Which of 13 crystals that contain gallium comes to a Young's modulus of 54.1 GPa, within 5.0 GPa, was determined through successive PET-OMat-S calculations in UPET, one candidate per run.

The mean nearest-neighbour distance of each candidate is known from earlier calculations and is listed in the following table.

| candidate | structure | mean nearest-neighbour distance (Å) |
|---|---|---|
| Ga5As2P3 | R3m | 2.4075 |
| Ga2InBi2P | I-4m2 | 2.6649 |
| Al2GaAs3 | Imm2 | 2.4834 |
| AlGaInAs3 | Pm | 2.5165 |
| GaIn2SbAsP | Pc | 2.5739 |
| Zn3GaNi3As | Amm2 | 2.5472 |
| La2GaIn | P4/mmm | 3.3207 |
| Ga2PN | P-4m2 | 2.1263 |
| AlGaSbP | Pmm2 | 2.4909 |
| GaAlSb2 | P-4m2 | 2.6947 |
| VGaSb | P3_112 | 2.7403 |
| AlGa5As2N4 | Cm | 2.0517 |
| VGa3O7 | R3m | 1.8258 |

For crystals that contain gallium, earlier calculations indicate that the Young's modulus is mostly lower where the mean nearest-neighbour distance is larger. The search made use of this.

1. A calculation for Zn3GaNi3As, the first candidate, yields 82.0 GPa.
2. As the value is above the target, VGaSb is chosen next for its larger mean nearest-neighbour distance of 2.7403 Å, and it gives 184.5 GPa.
3. The value for VGaSb departs from the expected trend, and the mean nearest-neighbour distance is therefore not all that counts. Since the value exceeds the target, the next candidate is La2GaIn, whose mean nearest-neighbour distance is larger at 3.3207 Å. Its result is 51.8 GPa.

Its result meets the target of 54.1 GPa within the tolerance, which identifies it as the crystal sought.